We determine the share of Nb replaced by Ta at which HfNb3O8 (Pmmm) attains a volume per atom of 12.38 Å³ to within 0.01 Å³, using SevenNet-0 in SevenNet. Only the settings 0, 33.3, 66.7 and 100 % are admissible for the calculations.

Starting from 0 %, the calculation gives 12.44 Å³. The opening run at the edge of the range produced a value that is too high. With one side excluded, the search continues at 66.7 %, which yields 12.32 Å³.

A linear estimate from the last two points places the target near 33 %. We run the closest setting, 33.3 %, and obtain 12.38 Å³. The search is complete after three runs, since this value matches the target within the tolerance.